Search for the biaxial strain in its plane that brings the electron affinity of ZnCl2 (single layer) to 3.285 eV, within 0.020 eV. The values are calculated with revPBE+D3(BJ) in GPAW. Only the following settings are available: -2, -1, 0, +1 and +2 %.

At +1 %, the first run gives 3.170 eV.

A second run is needed to find the direction, since the value is too low. At 0 % it gives 3.056 eV.

Draw a straight line through the last two results. It meets the target at roughly +2.0 %. Next run: +2 %, giving 3.286 eV.

The tolerance is met. The search stops here.